**Screening of crystals of space group P-6m2 that contain nitrogen for a given band gap**

Candidates are taken from 8 crystals of space group P-6m2 that contain nitrogen and calculated one by one with GPAW with local orbitals at the LDA level, until one has a band gap within 0.02 eV of 0.46 eV. Structure relaxation was carried out with rev-vdW-DF2 prior to the calculations reported here. Mean atomic mass is already known for each candidate:

```
candidate  mean atomic mass (u)
B2PN                      16.65
B2SbN                     39.35
BN                        12.41
BSbN2                     40.15
InBN2                     38.41
Ga2NCl                    47.23
B2AsN                     27.64
ScBN2                     20.95
```

The choice of the next candidate follows a trend seen in earlier results for crystals of space group P-6m2 that contain nitrogen: a higher mean atomic mass mostly comes with a smaller band gap.

B2SbN is calculated first. Result: 0.00 eV.

This is too low, so a crystal with a lower mean atomic mass is next: InBN2, with 38.41 u. It gives 0.00 eV.

Below target. A candidate with a lower mean atomic mass is taken: B2AsN, mean atomic mass = 27.64 u, giving 0.46 eV.

This crystal fits the search, which ends after three runs.